Among 11 crystals of space group P3m1, we look for one with a mean nearest-neighbour distance of 2.57 Å, to within 0.02 Å. Each candidate is calculated in turn with PBE, using the unnamed plane-wave code. Each candidate's mean atomic mass is known in advance. Here they are.

<table>
<tr><th>candidate</th><th>mean atomic mass (u)</th></tr>
<tr><td>Al3AsP2</td><td>36.3</td></tr>
<tr><td>Zn3HgSe2S2</td><td>77.3</td></tr>
<tr><td>MgPbS2</td><td>73.9</td></tr>
<tr><td>Hf5NbCN5</td><td>89.0</td></tr>
<tr><td>GaIn2Sb2P</td><td>95.6</td></tr>
<tr><td>In4SbP3</td><td>84.2</td></tr>
<tr><td>YZr2Ti</td><td>79.8</td></tr>
<tr><td>MgZnTe2</td><td>86.2</td></tr>
<tr><td>AlIn2Sb2As</td><td>95.8</td></tr>
<tr><td>TiCo6Si3Ge3</td><td>54.1</td></tr>
<tr><td>KTlSnF6</td><td>52.9</td></tr>
</table>

For crystals of space group P3m1, earlier results suggest that where the mean atomic mass is higher, the mean nearest-neighbour distance is mostly larger as well. That points us toward the next candidate.

Our first choice is MgZnTe2. The result is 2.72 Å. Since the value is too high, we pick a candidate with a lower mean atomic mass. That is MgPbS2, at 73.9 u, which yields 2.57 Å. The search is complete after two runs, since this crystal meets the requirement.